Setting the volume per atom of Pr3BePSe4 (P-43m): a search over pressure

The question is which pressure brings the volume per atom of Pr3BePSe4 (P-43m) to 26.4 Å³, within 0.1 Å³. Calculations with PBEsol in VASP answer it. The available settings are limited to 0, 1, 2 and 3 GPa.

The search begins at 1 GPa, with a result of 26.0 Å³. The last result was too low. Given that pressure lowers the volume per atom, 0 GPa is chosen next. It yields 26.4 Å³. The result lies within tolerance. Total: two runs.